# K2TaNbO6 (R3m): the biaxial strain in the (0001) plane for a given effective electron mass

At which biaxial strain in the (0001) plane does the effective electron mass of K2TaNbO6 (R3m) reach 0.689 mₑ, within 0.020 mₑ? Calculations with PBE in VASP answer this. The available settings are limited to 0, +0.75, +1.5 and +2.25 %.

The search begins at 0 %, which gives 0.631 mₑ.

At the extreme setting of the first run, the value is too low. This leaves settings on one side only. The search moves to +0.75 %. It gives 0.693 mₑ. This meets the target of 0.689 mₑ. The search took two runs.